Target: a formation energy of -1.54 eV/atom, within 0.09 eV/atom. The candidates are 11 crystals that contain aluminium. We run PBE calculations in Quantum ESPRESSO, one crystal after another. The mean nearest-neighbour distance of every candidate is already known from earlier calculations. Here they are.

```
candidate                  mean nearest-neighbour distance (Å)
SrNbAl2O6 (P4/mmm)                                      1.9815
Al2Ga2InAs5 (Cm)                                        2.4979
AlPO4 (P3_121)                                          1.5782
YAl2InN4 (P-42m)                                        2.0136
AlCuAgPt (F-43m)                                        2.6902
AlIn2As3 (P-3m1)                                        2.7608
AlGaAg2O4 (P-3m1)                                       2.0183
Al3Pt2 (P-3m1)                                          2.5307
Al3BiO6 (Cm)                                            1.8768
Al3Ga2AsP4 (R3m)                                        2.3925
AlInO3 (cubic perovskite)                               2.0130
```

Among crystals that contain aluminium, a larger mean nearest-neighbour distance mostly goes with a higher formation energy. This comes from earlier results. It helps us pick the next candidate.

Candidate 1 is AlCuAgPt. It gives -0.29 eV/atom. Above target. The next choice is AlGaAg2O4, with a smaller mean nearest-neighbour distance of 2.0183 Å. Its result is -1.57 eV/atom. This is the crystal the search was after. It took two runs to find it.